Finding the biaxial strain in its plane at which Sn3Se2S4 (single layer) reaches a given minimum direct gap

At which biaxial strain in its plane does the minimum direct gap of Sn3Se2S4 (single layer) come to 1.756 eV, to within 0.004 eV? We answer this question with HSE06@PBE calculations in GPAW. It should be mentioned that the crystal structures had been relaxed with r2SCAN before these values were calculated. Only the settings 0, +0.75, +1.5 and +3 % may be used for runs. Intermediate values are not accessible.

We begin at 0 %, which yields 1.734 eV.

The first run was placed at one end of the range of settings, and its result came out too low. Only settings on one side are left to try, so the search moves to +0.75 %, which gives 1.757 eV.

This lies within the tolerance of the target, and the search ends here after two runs.

For reference, interpolation between the runs gives about +0.717 % as the setting for exactly 1.756 eV.